Finding the biaxial strain in the (10-10) plane that gives Ti3TaAl2C2 (P3m1) a wanted mean nearest-neighbour distance

Using r2SCAN in GPAW, we look for the biaxial strain in the (10-10) plane at which the mean nearest-neighbour distance of Ti3TaAl2C2 (P3m1) comes to 2.3053 Å, with a tolerance of 0.0010 Å. For this question, the available settings are -0.75, 0, +0.75 and +1.5 %, and we cannot compute any values in between.

At +0.75 %, our first run yields 2.3098 Å. So far the result is too high. We know that stretching a crystal usually moves its atoms apart. This points to -0.75 %, which yields 2.2945 Å. A linear estimate from the last two points puts the target at about +0.31 %. The closest setting available is 0 %, and it yields 2.3058 Å. Since the value is within the tolerance, the search ends.